## A search among films with (110) faces that contain palladium for a given net spin moment per atom

Which of 10 films with (110) faces that contain palladium has a net spin moment per atom of 1.755 μB, within 0.050 μB? The net spin moment per atom is calculated with PBE in Quantum ESPRESSO 7.5, one candidate at a time.

For each candidate, the density of states near the Fermi level is known from earlier calculations:

```
candidate     crystal structure                     film  DOS within 0.2 eV of the Fermi level (states/eV per atom)
Ni3Pd2(110)              I4/mmm                    3.8 Å                                                        1.8
NiPdPt2(110)               Pmmm                    8.9 Å                                                        1.7
Co2Pd7(110)                   –  12 Å, Co at the surface                                                        1.6
FePd(110)                P4/mmm                    9.6 Å                                                        0.9
Ni2Pd7(110)                   –  12 Å, Ni at the surface                                                        1.7
NiAg2Pd(110)               Pmmm                    4.6 Å                                                        1.1
FeCo2Pd(110)               P4mm                    7.5 Å                                                        1.0
Ni5Pd2(110)                   –   9 Å, Pd at the surface                                                        1.6
MnCo2Pd(110)               P4mm                    3.9 Å                                                        1.2
MnCoPd2(110)               Pmmm                    8.9 Å                                                        1.0
```

The search draws on a trend seen earlier for films with (110) faces that contain palladium: a higher density of states near the Fermi level mostly comes with a smaller net spin moment per atom.

Candidate 1, Co2Pd7(110), yields 0.762 μB. Since the value is below the target, the next candidate has a lower density of states near the Fermi level: FeCo2Pd(110) at 1.0 states/eV per atom, giving 1.690 μB. Below target, so the search moves to FePd(110), with a lower density of states near the Fermi level (0.9 states/eV per atom), and obtains 1.722 μB. This value matches the target of 1.755 μB within the tolerance, so the search ends with this crystal.